I looked for the pressure at which Au (fcc) has a Fermi velocity of 13.559 ×10⁵ m/s, within 0.007 ×10⁵ m/s. The runs used MS2 in VASP 6.6.1. The calculations can only be done at 0, 1.5, 3, 4.5 and 6 GPa, so those are the values to pick from.

First I tried 0 GPa. The result was 13.520 ×10⁵ m/s. The value from the first run was too low, and that run already used an extreme setting. So the search can only go one way. 1.5 GPa comes next and gives 13.556 ×10⁵ m/s. This lies within the tolerance of the target. The search took two runs.